The question was at which thickness of a film with (111) faces the minimum direct gap of CdF2 (fluorite) comes to 5.46 eV, within 0.01 eV. I answered it by calculations with HSE06@PBE in GPAW 26.7.0. For the structures themselves, I relied on an earlier relaxation with r2SCAN. Please keep in mind that the runs are restricted to 6.2, 9.3, 12.5 and 15.6 Å.

At 9.3 Å, the first calculation gave 5.52 eV. The result is too high, but a single run cannot indicate the direction. A second run at 12.5 Å gave 5.48 eV. Since the last step helped but did not go far enough, I continued to 15.6 Å, which gave 5.46 eV. With this result the target is met within the tolerance, after three runs.

The following table summarises each run in turn, from first to last.

```
thickness (Å)  minimum direct gap (eV)
9.3                               5.52
12.5                              5.48
15.6                              5.46
```